**Finding a crystal with a chosen minimum direct gap among crystals that contain antimony**

Among 17 crystals that contain antimony, the aim is to find one whose minimum direct gap is 0.7 eV, within 0.1 eV. Each candidate is calculated in turn with SCAN using VASP.

Below, each candidate is listed with its mean atomic mass, which is known beforehand.

| candidate | structure | mean atomic mass (u) |
|---|---|---|
| Mg2BiSb3O12 | Cmm2 | 45.27 |
| AlIn2Sb3 | I-4m2 | 103.65 |
| Ga5SbAs2P2 | Imm2 | 68.22 |
| CoSb3 | Im-3 | 106.05 |
| AlInSbAs | P3m1 | 84.62 |
| Pb2SbI | P3m1 | 165.76 |
| K3Sb | Fm-3m | 59.76 |
| GaAlSb2 | P3m1 | 85.06 |
| K3SbS4 | I-43m | 45.91 |
| Ba2SbI | P3m1 | 130.83 |
| YPtSb | half-Heusler | 135.25 |
| BSb | zinc blende | 66.28 |
| Ga2SbP | P-4m2 | 73.05 |
| CsLi2Sb | Heusler | 67.14 |
| GaSbN2 | P3m1 | 54.87 |
| Al3InSb4 | P-4m2 | 85.35 |
| Ca3SbCl3 | Pm-3m | 49.76 |

For crystals that contain antimony, earlier results suggest that the minimum direct gap is mostly smaller where the mean atomic mass is higher. The choice of candidates follows this trend.

Starting with K3Sb, the minimum direct gap comes out at 1.3 eV.

Since the value is too high, the search turns to a higher mean atomic mass, choosing AlInSbAs (84.62 u). It gives 0.2 eV.

A linear estimate places the target at a mean atomic mass of about 73.32 u. The nearest candidate still available is Ga2SbP, with 73.05 u, and its result is 0.3 eV.

Too low, so BSb is tried next, with a lower mean atomic mass of 66.28 u. Its result is 2.7 eV.

Too high, so Ga5SbAs2P2 is tried next, with a higher mean atomic mass of 68.22 u. Its result is 0.7 eV.

Since the value is within the tolerance, this crystal is the answer, and no further crystals need to be checked.